Exercise: at which strain along [010] under uniaxial stress does the transverse strain of Co2RhIr (Cm) reach −0.468 %, within 0.050 %? We answer this with PBEsol calculations in GPAW. Consider only -2, -1, +1 and +2 %, since runs at any other setting are not possible here.

The run at +1 % returns −0.242 %.

The value so far is too high. Since a crystal that is stretched in one direction usually shrinks across it, the next setting is +2 %. It gives −0.489 %. The tolerance is satisfied, and the search is complete.